Target: band gap of 5.15 eV, tolerance 0.05 eV. Candidates: 8 crystals of three elements. Method: HSE06@PBE. Program: GPAW. Calculations are made one candidate at a time. Structural relaxation was performed separately, with PBEsol. The following table gives the mean atomic mass of every candidate, which is available in advance.

```
candidate     structure  mean atomic mass (u)
MgZn3O4              Cm                  35.6
Y3Al5N8              Cm                  32.1
MgCdO2           P4/mmm                  42.2
CdSn2Cl6          P-31m                  62.5
GeSn3O8            Immm                  46.4
K3NbO8            I-42m                  28.2
CaMgGe     half-Heusler                  45.7
Zn2Cd3S5             Cm                  62.8
```

Earlier results for crystals of three elements show that those with a higher mean atomic mass mostly have a smaller band gap. This guides the choice of candidates.

Starting with Y3Al5N8, the calculation yields a band gap of 3.03 eV. Below target. Selecting a lower mean atomic mass: K3NbO8, mean atomic mass 28.2 u, result 5.15 eV. With 5.15 eV, K3NbO8 fulfils the condition, and the search ends after two runs.